At which biaxial strain in the (11-20) plane does the in-plane stress of Co3NiSi4 (R3) come to 4.8 GPa, to within 0.9 GPa? This question is addressed through LDA calculations carried out in CP2K 2026.2. Runs are possible at -2, -1, +1 and +2 % and at no other settings.

The initial run was made at -2 % and produced -9.4 GPa.

Because more stretching needs more tensile stress, a value that is too low indicates which side of the range to pursue. The run at +1 % was chosen on that basis and yields 4.2 GPa.

The result is within the tolerance, so no further runs are required.